Target: Fermi velocity of 11.32 ×10⁵ m/s (tolerance 0.40 ×10⁵ m/s). Candidates: 14 crystals of the CsCl type. Method: LDA, GPAW, one candidate per run. Structure relaxation was carried out with PBE prior to the calculations reported here. Mean atomic mass is already known for each candidate:

```json
[
  {"candidate": "AlFe", "mean atomic mass (u)": 41.4},
  {"candidate": "CoGe", "mean atomic mass (u)": 65.8},
  {"candidate": "MnFe", "mean atomic mass (u)": 55.4},
  {"candidate": "SiSn", "mean atomic mass (u)": 73.4},
  {"candidate": "InAu", "mean atomic mass (u)": 155.9},
  {"candidate": "InNi", "mean atomic mass (u)": 86.8},
  {"candidate": "LiAg", "mean atomic mass (u)": 57.4},
  {"candidate": "CuPd", "mean atomic mass (u)": 85.0},
  {"candidate": "AlCo", "mean atomic mass (u)": 43.0},
  {"candidate": "InAg", "mean atomic mass (u)": 111.3},
  {"candidate": "FeNi", "mean atomic mass (u)": 57.3},
  {"candidate": "FeCo", "mean atomic mass (u)": 57.4},
  {"candidate": "TiCu", "mean atomic mass (u)": 55.7},
  {"candidate": "TaW", "mean atomic mass (u)": 182.4}
]
```

Among crystals of the CsCl type, a higher mean atomic mass has mostly gone with a higher Fermi velocity in earlier results, and the search uses this. Candidate 1: CuPd, result 3.64 ×10⁵ m/s. Below target. A candidate with a higher mean atomic mass is taken: InAu, mean atomic mass = 155.9 u, giving 11.31 ×10⁵ m/s. The crystal sought has been found, after two runs.